Here I look among 13 crystals of space group I-42d that contain phosphorus for one with a shear modulus of 30.85 GPa within 3.00 GPa, calculating each candidate in turn with PBEsol in VASP 6.6.1.

Earlier calculations give the formation energy of each candidate, as listed below.

| candidate | formation energy (eV/atom) |
|---|---|
| CdPbP2 | 0.123 |
| BeSnP2 | -0.229 |
| CdSnP2 | -0.086 |
| Ga2AsP | -0.358 |
| ZnGeP2 | -0.208 |
| CuPN2 | -0.315 |
| LiPN2 | -0.965 |
| ZnSiP2 | -0.315 |
| In2AsP | -0.198 |
| CdGeP2 | -0.091 |
| Al2AsP | -0.502 |
| AgPN2 | -0.185 |
| CuGeP2 | -0.052 |

I choose using a trend from earlier results for crystals of space group I-42d that contain phosphorus: where the formation energy is higher, the shear modulus is mostly lower.

I start with BeSnP2, whose shear modulus comes out as 51.32 GPa.

The value is too high, so the next candidate is CdSnP2, with a higher formation energy of -0.086 eV/atom. It yields 30.19 GPa.

This crystal meets the requirement, and the search ends.